The aim is to find the pressure at which InAg2Au (Heusler) has a Fermi velocity of 13.9 ×10⁵ m/s (within 0.1 ×10⁵ m/s), using WC calculations carried out with SIESTA. Only the settings 0, 3, 6 and 12 GPa were accessible in the calculations.

The search begins at 0 GPa, where the result is 13.7 ×10⁵ m/s.
At the outermost setting the value already fell short of the target, which leaves settings on one side only. Of these, 3 GPa is run next, with a result of 13.9 ×10⁵ m/s.
Since this is within the tolerance, no further runs are needed, and the search is complete after two runs.